## Search for the pressure that gives HfTi6C7 (R-3m) a target volume per atom

At which pressure does HfTi6C7 (R-3m) have a volume per atom of 10.34 Å³? A deviation of up to 0.03 Å³ is accepted. The search uses PBE calculations run in SIESTA 5.4.2. No runs can be made at settings other than 0, 4, 8 and 12 GPa.

The first run is made at 0 GPa. It gives 10.57 Å³. The current value is too high. It is known that pressure lowers the volume per atom. The next setting is chosen on that basis. The run uses 4 GPa. It gives 10.40 Å³. The direction was right. The step was too short. A run at 12 GPa follows and gives 10.11 Å³. The target is bracketed by 4 GPa and 12 GPa. A run at 8 GPa follows. It gives 10.25 Å³. Between 4 GPa and 8 GPa there is no further setting. Their results enclose the target of 10.34 Å³. Each result is outside the tolerance. The nearest is 4 GPa. It gives 10.40 Å³. The target would be reached at about 5.6 GPa on a straight line.